**The volume per atom of crystals that contain tungsten and a search for a target value**

Which of 11 crystals that contain tungsten has a volume per atom of 25.92 Å³, within 0.30 Å³? We calculate the volume per atom with rev-vdW-DF2 in VASP 6.6.1, one candidate at a time. The table below gives the known mean atomic mass of each candidate.

```
candidate  structure  mean atomic mass (u)
NbWTe3S         P3m1                 115.3
NbW3Te8         Pmm2                 138.8
W2Te3Se         Pmm2                 138.2
WAs2          I4/mmm                 111.2
W2Mo2Se7S       P3m1                  95.4
WSbBr          P-6m2                 128.5
WAsI              Pm                 128.6
WAsBr          P-6m2                 112.9
WCl2O2        Pmc2_1                  57.3
WPBr           P-6m2                  98.2
WMoBi2I2       P-6m2                 158.6
```

Earlier results for crystals that contain tungsten link the two properties: a higher mean atomic mass mostly comes with a larger volume per atom. This holds for crystals that contain tungsten, and we use it to guide the choice.

We start with WAsI. The result is 23.43 Å³.

That is too low. So next we pick a crystal with a higher mean atomic mass: NbW3Te8, at 138.8 u. It gives 25.68 Å³.

The search is over after two runs: this crystal is the one we were looking for.